**Screening crystals of space group I-4m2 for a target minimum direct gap**

For 9 crystals of space group I-4m2 I look for a minimum direct gap of 1.471 eV, allowing 0.080 eV. The minimum direct gap is calculated in Quantum ESPRESSO 7.5 with AM05, one candidate after another. The structures used here had been relaxed beforehand with PBEsol, not with the method of the calculations themselves.

Each candidate's mean atomic mass is given below. These values are known before the search starts.

| candidate | mean atomic mass (u) |
|---|---|
| MgZn2S3 | 41.9 |
| Zn2HgTe3 | 119.0 |
| MgZn2Se3 | 65.3 |
| MgZn2O3 | 33.8 |
| Zn2CdTe3 | 104.3 |
| ZrHfTi2O8 | 41.1 |
| Si2Sn | 58.3 |
| Zn2CdS3 | 56.6 |
| MgZn2Te3 | 89.6 |

I choose candidates with the help of earlier results for crystals of space group I-4m2: in these, the mean atomic mass and the minimum direct gap mostly move in opposite directions, so a higher mean atomic mass points to a smaller minimum direct gap.

1. A first calculation, for ZrHfTi2O8, gives a minimum direct gap of 3.534 eV.
2. Too high. I therefore pick Zn2CdTe3, whose mean atomic mass is higher at 104.3 u, and obtain 1.026 eV.
3. A straight line through the last two results puts the target at a mean atomic mass of about 93.1 u. Of the candidates left, MgZn2Te3 comes nearest with 89.6 u, and it gives 1.536 eV.

This is the crystal I was looking for.